In this example we search for a value of the pressure. At that value, the lattice parameter a of ZrTiN2 (P4/mmm) should be 3.1256 Å, give or take 0.0030 Å. We use PBE in VASP for every run. Keep in mind that only a few settings are available. They are 0, 2, 4 and 8 GPa.

We begin at 2 GPa. The first run gives 3.1417 Å. The current value is too high. Here the physics helps, since pressure usually shortens the lattice parameters. The next setting is therefore 4 GPa. It gives 3.1339 Å. A linear estimate from the last two runs points to about 6.1 GPa. We cannot use that exact value. The closest setting is 8 GPa, and it gives 3.1190 Å. No setting hits the target this time. The neighbours 4 GPa and 8 GPa give results on either side of 3.1256 Å. Neither is within the tolerance. The nearer one is 8 GPa, at 3.1190 Å. If we join the two results with a straight line, it reaches the target at about 6.2 GPa.